Search among sheets that contain tin for a target electron affinity

We search 13 sheets that contain tin for an electron affinity of 5.74 eV, within 0.04 eV. Each candidate is calculated in turn with r2SCAN+D3(BJ) in GPAW 26.7.0. The table below lists the band gap of each candidate from earlier calculations.

```
candidate                           form  band gap (eV)
Zr2PtSnS8                       2 layers           1.38
HfSn2S6                         2 layers           1.36
TiSn2S6                         2 layers           0.84
Hf2SnS6                         2 layers           1.36
PtSnS4                      single layer           1.44
SnH4N2F2                        2 layers           4.09
Sn3TeSe8                    single layer           0.59
ZrSn2S6                     single layer           1.36
PtSnSe2S2                   single layer           1.46
ZrSn3S8                         2 layers           1.10
SnSe2      parallel, Se over a deeper Se           1.03
SnS2                            3 layers           1.80
TiSn2Se6                        2 layers           0.28
```

Earlier data on sheets that contain tin show a trend. A larger band gap mostly comes with a smaller electron affinity. First candidate: Zr2PtSnS8. Result: 5.40 eV. This is too low. A crystal with a smaller band gap is next: SnSe2, with 1.03 eV. It gives 5.27 eV. The result for SnSe2 moved away from the target, against the rule of thumb. The band gap is not all that counts. The search continues. To bring the value up, a crystal with a smaller band gap is chosen. This is Sn3TeSe8 (0.59 eV), which gives 5.17 eV. Sn3TeSe8 did not follow the expected trend. Its result moved away from the target, so the band gap does not explain everything. The search continues. To bring the value up, a crystal with a smaller band gap is chosen. This is TiSn2Se6 (0.28 eV), which gives 5.73 eV. TiSn2Se6 satisfies the target with 5.73 eV. The search ends after four runs.